Calculations with PET-MAD-S 1.6, performed in UPET, are used to determine the biaxial strain in the (0001) plane at which In2Au3 (P-3m1) attains a strain normal to the plane of −2.4 %, within 0.3 %. Results may be obtained at -2.4, -1.2, +1.2 and +2.4 %, but not at intermediate or other settings.

At +1.2 %, the first run yields −1.2 %. At this stage the result was too high. It is known that a crystal that is stretched in a plane usually gets thinner across it. Accordingly, the search moved to +2.4 %, where the calculated value was −2.2 %. This result lies within the tolerance, and the search ended.